Calculations with LDA in VASP are used to find the share of S replaced by Se that brings the lattice parameter a of Al2CdS4 (spinel) to 10.282 Å, within 0.040 Å. Calculations can be done at 0, 37.5, 62.5, 87.5 and 100 % and at no other setting.

The first run, at 100 %, gives 10.739 Å. A value that is too high at the outermost setting leaves a single direction open. The search therefore continues with 87.5 % and obtains 10.667 Å. By a linear estimate from the last two runs, the target lies at about 21 %. The next run is at 37.5 %, the nearest available setting, and gives 10.383 Å. Moving in the same direction, since the last step did not go far enough, the next run at 0 % yields 10.180 Å. The neighbouring settings 0 % and 37.5 % give results on either side of 10.282 Å, but neither lies within the tolerance. The closer of the two is 37.5 %, with 10.383 Å. A straight line between the two results reaches 10.282 Å at about 19 %.